### Tuning the volume per atom of Al8Cu3Ir (C222) through the biaxial strain in the (010) plane

To find the biaxial strain in the (010) plane at which Al8Cu3Ir (C222) attains a volume per atom of 14.9 Å³, within 0.1 Å³, we performed a series of PBE calculations with VASP. Since runs are possible only at -3, -1.5, 0, +1.5 and +3 %, the answer is restricted to these values.

The first calculation, at +3 %, gives 15.7 Å³.

It is known that stretching a crystal usually gives it more volume. As the current result was too high, this pointed to 0 % as the next setting, and the run there gave 15.2 Å³.

A straight line through the last two results reaches the target at about -1.8 %. The nearest available setting is -1.5 %, which gives 14.9 Å³.

This value lies within the tolerance, so the search was complete after three runs.